# Screening crystals that contain arsenic for a given elastic constant C11

Target: an elastic constant C11 of 121 GPa, within 2 GPa. Candidates: 10 crystals that contain arsenic. Method: PET-OMat-S+D3(BJ) in UPET, one candidate per run.

Each candidate has a mean nearest-neighbour distance from earlier calculations. These are listed below.

```
candidate,structure,mean nearest-neighbour distance (Å)
Al2SbAs,P3m1,2.517
Al2GaAsP2,I-4m2,2.379
In2BAs2P,I-4m2,2.362
Al2Ga4Sb3As3,P3m1,2.519
Al4Sb2AsP,I-42m,2.472
AlGa4InAs6,R3,2.472
Mg3As2,P-3m1,2.649
TaNb2AsO10,P-4,1.789
InBAsP,R3m,2.138
Ga2CdPbAs4,I-42m,2.533
```

Previous results on crystals that contain arsenic indicate that the elastic constant C11 is mostly lower when the mean nearest-neighbour distance is larger. This trend directs the search.

1. The first candidate is In2BAs2P. Its elastic constant C11 comes out as 118 GPa.
2. Below target, so the next candidate is InBAsP, with a smaller mean nearest-neighbour distance of 2.138 Å. It gives 120 GPa.

The search ends with this crystal.